We wanted to find the biaxial strain in the (0001) plane at which the in-plane stress of Si2GeC (R3m) came to −1.1 GPa, within 0.1 GPa, and answered this with PET-OMat-S calculations in UPET. Runs could be carried out only at -1, -0.5, +0.5 and +1 %, so the search was restricted to these settings.

Starting at +1 %, we found 1.4 GPa. The result so far was too high. Since more stretching needs more tensile stress, the next run used −0.5 %, which gave −0.7 GPa. Treating the last two results as lying on a straight line gave an estimate of about −0.79 %, so the next run was made at −1 %, yielding −1.4 GPa. No setting met the target. The results for −1 % and −0.5 %, two neighbouring settings, bracketed −1.1 GPa, but both lay outside the tolerance. The nearest was −1 % at −1.4 GPa, and linear interpolation between them put the target at roughly −0.79 %.